For AlAg (R-3m), I'm looking for the strain along [0001] under uniaxial stress that gives a Fermi velocity of 10.221 ×10⁵ m/s ± 0.010 ×10⁵ m/s, using PBE in CP2K. Calculations were possible at 0, +0.8, +1.6 and +2.4 %, and at no other settings.

Starting at 0 % gives 10.303 ×10⁵ m/s. The value from the first run is too high, and that run used the end setting of the range. So the only settings worth trying are on the opposite side. With +1.6 % the result is 10.226 ×10⁵ m/s. Done. At +1.6 % the result is 10.226 ×10⁵ m/s, within range of 10.221 ×10⁵ m/s, after two runs.